## Finding the biaxial strain in the (001) plane at which Ag2HgI4 (I-4) reaches a wanted density

We look for the biaxial strain in the (001) plane at which Ag2HgI4 (I-4) has a density of 5.82 g/cm³ (to within 0.01 g/cm³), using GFN1-xTB in tblite 0.8.0. Runs can be performed at -1.2, 0, +1.2 and +2.4 %, but not at any intermediate setting.

The first calculation, at 0 %, yields 5.89 g/cm³.

The result so far is too high. Since stretching a crystal usually lowers its density, we move to +1.2 %, which gives 5.82 g/cm³. That result meets the target of 5.82 g/cm³ within the tolerance, and we stop after two runs.